Task for W3MoSi8 (C2/m): tune the biaxial strain in the (010) plane until the volume per atom hits 13.32 Å³, within 0.07 Å³. All runs use PBEsol in VASP 6.6.1. We can run the calculations only at -3, -1.5, 0, +1.5 and +3 %.

Starting point −1.5 %. Result: 13.03 Å³. So far the value is too low, and stretching a crystal usually gives it more volume. This points to 0 % as the next setting. It gives 13.36 Å³. This meets the target of 13.32 Å³, so no further runs are needed. We interpolate between runs and find that exactly 13.32 Å³ corresponds to about −0.18 %.